At what biaxial strain in the (001) plane does the minimum direct gap of ZnS (zinc blende) reach 1.987 eV, within 0.010 eV? We answer this with PBE calculations in FLEUR. Relaxation of the crystal structures had been carried out earlier, with PBEsol. Runs are limited to -1.5, 0, +1.5 and +3 %, and no intermediate settings are available.

The first run, at 0 %, gives 2.224 eV. The value exceeds the target. Since one run alone does not indicate the direction, we try +3 % next and obtain 1.982 eV. This agrees with the target of 1.987 eV within the tolerance, and the search ends after two runs. From an interpolation between the runs, exactly 1.987 eV would lie near +2.94 %.